Task: find the pressure that gave GeSe2 (I-42d) a volume per atom of 23.1 Å³, to within 0.3 Å³. The calculations were done with HSE06 in the unnamed plane-wave code. Only 0, 2, 4, 6 and 8 GPa were open to calculation, so the answer had to be chosen from among these values.

Starting at 0 GPa, we found 28.7 Å³. At this stage the value was too high. It is known that pressure lowers the volume per atom. The search therefore continued with 4 GPa, and the result was 24.2 Å³.

Since the last step had not gone far enough, we continued to 6 GPa, which gave 23.1 Å³. The value was within the tolerance of the target, which ended the search.